### Finding the share of N replaced by C that gives ZrHf3N4 (Pm-3m) a chosen lattice parameter a

The lattice parameter a of ZrHf3N4 (Pm-3m) is to be brought to 4.557 Å, within 0.001 Å, by choosing the share of N replaced by C. PBE calculations in VASP 6.6.1 are used. The possible settings are 0, 6.25, 12.5 and 25 %. Values between them were not calculated.

A first calculation at 25 % yields 4.578 Å. A result that is too high at an extreme setting leaves settings on one side only. The search therefore continued with 12.5 %. This run gave 4.565 Å.

A straight line through the last two runs reaches the target at about 4.8 %. The nearest available setting is 6.25 %. It gives 4.557 Å. This is close enough to the target. The search took three runs in all.

The table below lists all runs described above, in the order in which they were made.

```
share replaced (%)	a (Å)
25	4.578
12.5	4.565
6.25	4.557
```